### Which biaxial strain in the (001) plane gives Ga2Fe3Co3C (P4mm) the wanted volume per atom

At which biaxial strain in the (001) plane does the volume per atom of Ga2Fe3Co3C (P4mm) reach 11.123 Å³, within 0.006 Å³? We answer this with PBE calculations in VASP. The search is limited to the settings -1, -0.5, 0, +0.5 and +1 %.

Starting at 0 %, the calculation gives 11.186 Å³. Because stretching a crystal usually gives it more volume, a result that is too high points to −0.5 % as the next setting. That run gives 11.154 Å³. A straight line through the two latest results meets the target near −0.98 %, so the next run uses −1 % and returns 11.119 Å³. This lies within the tolerance of the target, so the search ends here.